Finding a crystal with a chosen formation energy among crystals that contain selenium

MACE-MPA-0+D3(BJ) calculations in MACE 0.3.16, one candidate at a time, are used to find which of 8 crystals that contain selenium has a formation energy of -0.3896 eV/atom to within 0.0400 eV/atom. From earlier calculations, the volume per atom of each candidate is known:

| candidate | structure | volume per atom (Å³) |
|---|---|---|
| Y4Cu4SeS3O4 | I4mm | 15.12 |
| LiHf2CuSe5 | Cmcm | 21.02 |
| WMo2Se3S3 | Cm | 18.89 |
| ZnHgTeSe | R3m | 28.86 |
| Bi4TeSe2S3 | P2/m | 28.01 |
| Zn3Hg3SeS5 | P3m1 | 23.06 |
| BiSbTeSe2 | R3m | 29.08 |
| GaInSe2 | P3m1 | 27.33 |

In earlier results for crystals that contain selenium, volume per atom and formation energy mostly rise together: a larger volume per atom goes with a higher formation energy. The next candidate is chosen on that basis.

First candidate: GaInSe2, formation energy -0.5312 eV/atom.

Too low. Bi4TeSe2S3, whose volume per atom is 28.01 Å³, is larger in volume per atom and gives -0.3928 eV/atom.

This crystal matches the target within the tolerance, which ends the search after two runs.